## Crystals of space group Amm2 with a prescribed formation energy

The target is a formation energy of -0.4682 eV/atom, within 0.0800 eV/atom, among 11 crystals of space group Amm2. Each candidate is calculated in turn with PBEsol, using VASP. For every candidate the mean atomic mass is already available:

| candidate | mean atomic mass (u) |
|---|---|
| Co5PtSi3 | 64 |
| Mg2ZnCdO4 | 36 |
| ZnCdGe4O10 | 39 |
| Co4NiPd3 | 77 |
| KZr2AlO6 | 34 |
| Fe3Ni5 | 58 |
| InAgSn | 114 |
| LaTiCoAu | 111 |
| Co2Ni3RuSi3 | 53 |
| ReW3O12 | 58 |
| In4Sb3P | 107 |

For crystals of space group Amm2, earlier results show that the formation energy is mostly higher where the mean atomic mass is higher. This rule guides which candidate comes next.

Starting with In4Sb3P gives -0.0698 eV/atom. Since the result exceeds the target, Co4NiPd3 follows, its mean atomic mass being lower at 77 u. The result is 0.0703 eV/atom. Against expectation, the result for Co4NiPd3 moves away from the target, so mean atomic mass is not the only influence. With the result too high, Co5PtSi3 is chosen for its lower mean atomic mass of 64 u. It returns -0.4200 eV/atom. This crystal matches the target of -0.4682 eV/atom and is the one that was looked for. The search ends after three runs.